### Search over pressure for a set effective electron mass of CO2 (rutile)

The question is which pressure brings the effective electron mass of CO2 (rutile) to 0.715 mₑ, within 0.004 mₑ. Calculations with mBEEF in VASP 6.6.1 answer it. Structure relaxation used a different method: HSE06+D3. The available settings are 0, 1, 2 and 4 GPa. No others can be run.

First setting: 4 GPa. Result: 0.998 mₑ.

The first setting lay at the edge of the range. The resulting value was too high. The search could only continue in one direction. It continued with 1 GPa. The value there is 0.716 mₑ. This is close enough to 0.715 mₑ. The search is complete.